The question is which biaxial strain in the (001) plane gives LiLa2TaO6 (P2_1/c) a mean nearest-neighbour distance of 2.0829 Å, allowing a deviation of 0.0006 Å. I answer it with UPET 0.3.1, at the PET-MAD-S 1.6 level. Calculations can be done at -2, -1, 0, +1 and +2 % and at no other settings.

The run at +2 % comes first and gives 2.0845 Å.
Because stretching a crystal usually moves its atoms apart, a value that is too high tells me which side to search. I choose 0 % and obtain 2.0812 Å.
On a straight line through the last two runs the target lies at about +1.0 %, so I go to +1 %, the nearest setting on offer. It gives 2.0828 Å.
This result lies close enough to 2.0829 Å, and the search ends after three runs.